Which strain along [010] under uniaxial stress gives HfZn2SnN4 (Pc) a minimum direct gap of 1.23 eV? A result within 0.01 eV counts as a hit. Runs are made with PBE in VASP. The calculations can be done only at -0.75, 0, +0.75 and +1.5 %.

A first run at 0 % gives 1.20 eV. The value falls short of the target. A second run is needed to see the trend. At +0.75 % we get 1.23 eV. The result agrees with 1.23 eV within the tolerance. The search ends after two runs.